We want to find the biaxial strain in the (001) plane at which TiSi2C3 (I-4m2) has an in-plane stress of 2.8 GPa, allowing 0.7 GPa either way. Each run is a calculation with PBE in the unnamed code. Runs are available at -2, -1, +1 and +2 % and at no other settings.

A first calculation at −2 % yields −7.2 GPa.
The result is too low, and more stretching needs more tensile stress. Following that, we choose +1 % for the next run and obtain 3.2 GPa.
This result is close enough to the target, so the search stops after two runs.
If we interpolate between our runs, the setting that gives exactly 2.8 GPa is about +0.88 %.